Out of 11 crystals that contain bromine, one with an effective electron mass of 1.934 mₑ is sought, within 0.070 mₑ. Each candidate is calculated in turn with PBE in GPAW. The structures were relaxed with a different method, PBEsol, before these calculations. Known values of the band gap, from earlier calculations, are listed for each candidate below.

```
candidate	band gap (eV)
Sb3Se4Br (C2/m)	0.708
Cs2Sn2Br3Cl3 (P4mm)	0.757
Rb2LiRhBr6 (P-3m1)	1.430
Cu4BrN (P-43m)	0.821
Rb2Ge2Br3Cl3 (P-4m2)	0.423
Rb2PdBr4 (P4/mmm)	1.256
Ag5IBrCl3 (Imm2)	0.714
Mg2PBr (P-6m2)	0.741
InSnBr3 (Pnma)	1.786
LaYBr6 (P-6)	3.184
LaYBr3Cl3 (P-6)	3.504
```

For crystals that contain bromine, earlier results show that the effective electron mass is mostly larger where the band gap is larger. This helps in choosing which candidate to try.

The search starts with Ag5IBrCl3, which gives 0.222 mₑ.

The result is below the target. A crystal with a larger band gap is next, LaYBr3Cl3 at 3.504 eV, and it gives 2.007 mₑ.

A linear estimate through the last two points gives a band gap of about 3.390 eV. The nearest candidate still untried is LaYBr6, at 3.184 eV, and it gives 1.913 mₑ.

This crystal is the one that was looked for, and the search ends after three runs.